# Volume per atom as a selection criterion for crystals that contain gallium

Which of 10 crystals that contain gallium has a volume per atom of 23.685 Å³, within 0.500 Å³? The volume per atom is calculated for one candidate at a time with MACE-MPA-0 in MACE. The known mean atomic masses of the candidates are as follows.

| candidate | structure | mean atomic mass (u) |
|---|---|---|
| Ga3BAs4 | P3m1 | 65 |
| BaSrGa8 | C2/m | 78 |
| GaAgTeSe | P4/mmm | 96 |
| MgGaCu2 | I-4m2 | 55 |
| CaGa3Si | I4mm | 55 |
| Al2GaIn2Sb5 | Imm2 | 96 |
| LiGaO2 | Fd-3m | 27 |
| AlGaSbP | P222_1 | 62 |
| GaFe2O4 | Imma | 35 |
| Ga2Pd5Pt | I4/mmm | 108 |

For crystals that contain gallium, earlier calculations indicate that the volume per atom is mostly larger where the mean atomic mass is higher. The selection of candidates follows this trend.

1. The search begins with GaFe2O4, which gives 11.344 Å³.
2. With the result below the target, BaSrGa8 follows, having a mean atomic mass of 78 u, which is higher. Its result is 22.577 Å³.
3. The value lies below the target, so GaAgTeSe, whose mean atomic mass of 96 u is higher, is calculated next, giving 23.509 Å³.

The result falls within the tolerance of the target, so this is the crystal being sought.